**Tuning the volume per atom of BaNi2As2 (I4/mmm) through the strain along [110] under uniaxial stress**

This search seeks the strain along [110] under uniaxial stress for which the volume per atom of BaNi2As2 (I4/mmm) equals 20.298 Å³ within 0.009 Å³. All runs are MACE-MPA-0 calculations in MACE. Only the settings -2.4, -1.2, 0, +1.2 and +2.4 % are available for calculation.

Run 1 is at 0 % and gives 20.201 Å³. The last result was too low. The relevant physical fact is that stretching a crystal usually gives it more volume. Accordingly, +2.4 % was chosen next. This run gave 20.300 Å³. This result matches the target of 20.298 Å³ within the tolerance. The search ends here, after two runs.